Using SIESTA with PBE, I determine which of 13 crystals of four elements has a bulk modulus of 92.20 GPa, to within 7.00 GPa, by calculating one candidate after another. For each candidate the volume per atom is available from earlier calculations and is listed here.

```
candidate,structure,volume per atom (Å³)
NaLiTa2O4,P-3m1,10.490
Ti6AlTlN2,Fm-3m,14.628
Sc2AlInO6,R3,11.493
Ba2ZrPbO6,Fm-3m,15.851
Mg3TeSeS,Imm2,28.355
PdPtBiSb,P3m1,22.683
Cs4InTl3I8,P-3m1,51.740
TaCoRhRu,Pmmm,13.963
ZnCd4TeSe4,R3m,30.342
Ba2TaSnO6,Fm-3m,15.570
HfZn4SnO8,F-43m,12.034
Al4NiCu2Pt,Pmmm,13.352
TiAlIrRu,P4mm,14.309
```

In earlier results for crystals of four elements, the ones with a larger volume per atom have mostly shown a lower bulk modulus. This guides which candidate I try next.

I begin with HfZn4SnO8 and obtain a bulk modulus of 152.61 GPa. Since the result exceeds the target, I choose PdPtBiSb, with a larger volume per atom of 22.683 Å³. It yields 103.96 GPa. A straight line through the last two results puts the target at a volume per atom of about 25.257 Å³. Among the remaining candidates, Mg3TeSeS comes nearest (28.355 Å³). It gives 43.64 GPa. Outcome: no crystal found. The window for the volume per atom set by the results and the search rule runs from 22.683 Å³ to 28.355 Å³, and I have no untried candidate inside it. Closest result: PdPtBiSb, 103.96 GPa.